The goal is a volume per atom of 13.15 Å³, within 0.30 Å³, among 10 crystals that contain cobalt. Each candidate is calculated in turn, using PBE in VASP. For guidance, the known mean atomic mass of every candidate is listed here.

```
candidate	structure	mean atomic mass (u)
La2CoO4	I4/mmm	57
CoCu3SnP10	R3m	45
CdCo4CuO8	F-43m	39
MgTi2CoO6	R3	27
Tm2CoGe2	C2/m	108
CoPd3Te2S2	P3m1	87
Tm2Cr15Co2	R-3m	65
Al6Co2Mo3	P-1	52
CoAgBi4	P2_1/c	167
Co3Cu	Cmmm	60
```

Among crystals that contain cobalt, a higher mean atomic mass has mostly gone with a larger volume per atom in earlier results, and the search uses this as a guide.

First up is Co3Cu: 11.14 Å³. The value lies below the target. Next is CoPd3Te2S2, whose mean atomic mass of 87 u is higher, and it gives 18.39 Å³. A straight line through the last two results puts the target at a mean atomic mass of about 67 u. Of the candidates left, Tm2Cr15Co2 comes nearest with 65 u, and it gives 13.27 Å³. That matches the target of 13.15 Å³, and the search among crystals stops here.